The question here is at which pressure the volume per atom of H4SeC7 (Pbca) reaches 10.0 Å³, within 0.1 Å³. We'll answer it with r2SCAN+D3(BJ) calculations in the unnamed plane-wave code. We can only run it at 0, 1, 2 and 4 GPa, so those are the settings to pick from.

First try: 0 GPa, which gives 11.3 Å³.

So far the result is too high. The physics helps here: pressure lowers the volume per atom. Following that, we pick 2 GPa, which comes out at 10.0 Å³. That lands inside the tolerance around the target of 10.0 Å³, so we stop.